**Screening films that contain sulfur to match a target ionisation energy**

In this example we had 17 films that contain sulfur and wanted to find one with an ionisation energy of 6.880 eV, within 0.080 eV. We calculated the ionisation energy with PBE in GPAW 26.7.0, one candidate at a time. Earlier calculations had given us the mean nearest-neighbour distance for each candidate. The table below lists them.

```
candidate         crystal structure                     film  mean nearest-neighbour distance (Å)
CdSnS3(11-20)                   R-3                   13.2 Å                               2.5027
ZnS(10-10)                 wurtzite                    6.7 Å                               2.2720
Rh4Ir2S9(0001)                    –   8 Å, Ir at the surface                               2.2803
Zn3Se2S(10-10)               P6_3mc                    6.9 Å                               2.3564
Pb2SeS(110)                  P4/mmm                    9.2 Å                               2.9427
LiScS2(11-20)                  R-3m                    3.7 Å                               2.3976
Zn2CdS3(100)                  I-4m2                    7.9 Å                               2.3443
Cd7Se2S5(110)                     –  15 Å, Se at the surface                               2.5449
Cd2TeS(11-20)                     –   8 Å, Te at the surface                               2.5972
Cs2Rb2Se3S3(010)                 Cm                    8.0 Å                               2.7102
Li2ScBiS4(010)                 C2/m                    5.7 Å                               2.4717
Na3AsS4(001)                P-42_1c                   18.0 Å                               2.4580
NaBiS2(100)                    Fdd2                    6.1 Å                               2.6531
ZnCd2S3(11-20)                 P3m1                    8.1 Å                               2.4055
In2TeS(100)                  Pmn2_1                    8.5 Å                               2.5764
Al4TeC2S(11-20)                   –    7 Å, S at the surface                               2.0465
Ti3S2O4(001)                      –    7 Å, S at the surface                               2.0233
```

We used a trend seen in earlier results for films that contain sulfur: those with a larger mean nearest-neighbour distance mostly had a lower ionisation energy. This guided which candidate we picked. The first candidate was Cd2TeS(11-20), and its ionisation energy came out as 5.676 eV. Too low. We moved to a crystal with a smaller mean nearest-neighbour distance and chose ZnS(10-10), at 2.2720 Å. Its result was 6.023 eV. The last value was too low, so we looked for a smaller mean nearest-neighbour distance. With 2.0233 Å, Ti3S2O4(001) fit, and it gave 6.861 eV. This was the crystal we had been looking for, so the search stopped here.